We seek the share of Ga replaced by Tl that brings the lattice parameter a of AlGa (R-3m) to 2.9887 Å, within 0.0100 Å, using PBEsol calculations in VASP 6.6.1. Only the settings 0, 25, 50, 75 and 100 % are available for calculation.

First result, at 0 %, is 2.8840 Å.

Since the first run already sat at an end of the range and came out too low, every remaining candidate lies on one side of it. Next: 50 %. Result: 3.0164 Å.

Since the target falls between the results at 0 % and 50 %, the next run is at 25 %, which lies between them. Result: 2.9642 Å.

No setting meets the target. The neighbouring settings 25 % and 50 % give results on either side of 2.9887 Å, but neither lies within the tolerance. The closer is 25 %, with 2.9642 Å. Linear interpolation between the two results reaches the target at about 37 %.

All runs described above are listed below in the order in which they were made.

| share replaced (%) | a (Å) |
|---|---|
| 0 | 2.8840 |
| 50 | 3.0164 |
| 25 | 2.9642 |